# Selecting among crystals of space group P6_3mc by volume per atom

The aim is to identify one of 10 crystals of space group P6_3mc with a volume per atom of 15.9 Å³, accurate to 0.6 Å³, and PBE+U calculations in VASP are carried out candidate by candidate.

Each candidate's mean atomic mass, known from the outset, is collected in the table that follows.

\begin{tabular}{lr}
\hline
candidate & mean atomic mass (u) \\
\hline
Sr3Mn2WO9 & 46.7 \\
Li2NbNi3O8 & 29.3 \\
Eu3Ho5Ga3Fe & 128.8 \\
ZnCr3InO8 & 35.7 \\
Rb6NiO4 & 57.8 \\
Cs3K3FeO4 & 57.8 \\
La4MnO7 & 60.2 \\
Ba3Cr2TeO9 & 52.5 \\
MnZnCr3O8 & 31.1 \\
Li6ZnS4 & 21.4 \\
\hline
\end{tabular}

Since earlier results for crystals of space group P6_3mc show that those with a higher mean atomic mass mostly have a larger volume per atom, the mean atomic mass of each candidate offered a guide to where its volume per atom would lie. Beginning with Eu3Ho5Ga3Fe, one obtains a volume per atom of 26.9 Å³. The value lies above the target, which points to a candidate whose mean atomic mass is lower. For La4MnO7, with 60.2 u, the result is 16.2 Å³. The crystal thus satisfies the requirement, and the search concluded after two runs.